Films with (110) faces: search by electron affinity

This search goes through 10 films with (110) faces until one reaches an electron affinity of 3.670 eV within 0.060 eV. Calculations use PBEsol in VASP, one candidate at a time. Known values of band gap from earlier calculations are collected here for all candidates.

| candidate | crystal structure | film | band gap (eV) |
|---|---|---|---|
| CaBrCl(110) | P2/m | 14.2 Å | 4.5 |
| Rb2Tl3I5(110) | – | 15 Å, Rb at the surface | 1.8 |
| In5Sb2As3(110) | – | 11 Å, Sb at the surface | 0.4 |
| ZnSnAs2(110) | I-42d | 8.3 Å | 0.4 |
| GaAlN2(110) | P4/mmm | 14.5 Å | 0.7 |
| ZnSe(110) | zinc blende | 12.2 Å | 1.7 |
| Cu5Cl3F2(110) | – | 9 Å, F at the surface | 0.7 |
| SiGe(110) | zinc blende | 5.9 Å, H-capped | 1.4 |
| PbSnS2(110) | P4/mmm | 5.8 Å | 1.3 |
| Cs2NiO2(110) | I4/mmm | 12.3 Å | 0.9 |

Among films with (110) faces, a larger band gap has mostly gone with a smaller electron affinity in earlier results. The search uses this to pick candidates. For SiGe(110), the first candidate, the calculated electron affinity is 3.243 eV. Too low. The next candidate, GaAlN2(110), has a smaller band gap of 0.7 eV and gives 3.666 eV. This crystal meets the target of 3.670 eV within tolerance, so the search stops.